Which of 9 bismuth-doped crystals has a change in volume per atom of 0.83 %, to within 0.08 %? We calculate the change in volume per atom with PBEsol in VASP, one candidate at a time. From earlier calculations, the candidates have these values of distance to the site's neighbours:

| candidate | crystal structure | defect | mean distance to neighbours (Å) |
|---|---|---|---|
| Ba2TiSnO6 | P4mm | Bi-doped, cell of 40 atoms | 2.18 |
| Sc2ZnSnO6 | R3 | Bi-doped, cell of 40 atoms | 2.25 |
| Hf3SnO8 | Immm | Bi-doped, cell of 24 atoms | 2.20 |
| Si2GeSn | P-4m2 | Bi-doped, +2% biaxial strain in the (001) plane, cell of 32 atoms | 2.69 |
| Y3ScO6 | R3 | Bi-doped, cell of 30 atoms | 2.37 |
| ScAuSn | half-Heusler | Bi-doped, cell of 24 atoms | 2.86 |
| GeSb2Te4 | R-3m | Bi-doped, cell of 28 atoms | 3.14 |
| SnSb | rock salt | Bi-doped, cell of 32 atoms | 3.10 |
| Mg2MoN2Cl | P-6m2 | Bi-doped, cell of 24 atoms | 2.43 |

The choice is guided by what earlier results show for bismuth-doped crystals, namely that a larger distance to the site's neighbours mostly comes with a smaller change in volume per atom. Our first choice is Bi-doped Y3ScO6. Its change in volume per atom is 1.35 %. Too high. The next candidate, Bi-doped Mg2MoN2Cl, has a larger distance to the site's neighbours (2.43 Å) and gives 5.51 %. The result for Bi-doped Mg2MoN2Cl moved away from the target, against the rule of thumb, so the distance to the site's neighbours is evidently not all that counts. We continue the search. To bring the value down, we pick Bi-doped GeSb2Te4, whose distance to the site's neighbours of 3.14 Å is larger. This yields 0.79 %. That matches 0.83 % within the tolerance, so this crystal is the one sought, found after three runs.